A density of states near the Fermi level target and a screen of films that contain tungsten

Among 13 films that contain tungsten, which one reaches a density of states near the Fermi level of 0.799 states/eV per atom, within 0.040 states/eV per atom? Candidates are calculated one by one with PBEsol in Quantum ESPRESSO.

The table below lists the mean nearest-neighbour distance of each candidate, as known from earlier calculations.

```
candidate       crystal structure                     film  mean nearest-neighbour distance (Å)
TaNbW2Mo2(010)               Amm2                    6.8 Å                                2.707
TaW(010)                     Cmme                    4.6 Å                                2.651
Ta2W(010)                    Fmmm                    4.6 Å                                2.680
HfWO4(010)                   Pmmm                    3.4 Å                                1.986
Ta2W3(010)                   Fmmm                    9.1 Å                                2.719
W6C5(110)                    C2/m                   13.1 Å                                2.065
Ni2Ir3W5(100)                   –  11 Å, Ni at the surface                                2.618
ReW2Mo4(0001)                   –  13 Å, Re at the surface                                2.603
W2MoSi6(001)                 Fmmm                   20.4 Å                                2.555
Nb2W3(010)                   Fmmm                    4.5 Å                                2.631
WMo(010)                     Cmme                    6.7 Å                                2.656
Al3Ir5W2(110)                   –   11 Å, W at the surface                                2.577
TiWAsP(010)                  Imm2                    9.9 Å                                2.441
```

Among films that contain tungsten, a larger mean nearest-neighbour distance mostly goes with a higher density of states near the Fermi level, at least in earlier results. That is a useful guide here.

Starting with HfWO4(010), the result is 0.495 states/eV per atom. The value falls short, so the choice falls on W6C5(110), which has a larger mean nearest-neighbour distance of 2.065 Å. It gives 0.390 states/eV per atom. That moved away from the target for W6C5(110), so the rule based on mean nearest-neighbour distance clearly has limits. Since the result is below the target, I picked TiWAsP(010), with a larger mean nearest-neighbour distance of 2.441 Å, and got 0.507 states/eV per atom. To bring the value up, WMo(010) is next, as its mean nearest-neighbour distance is larger (2.656 Å). The result is 0.834 states/eV per atom. With that, the search is over, since this crystal meets the target within tolerance.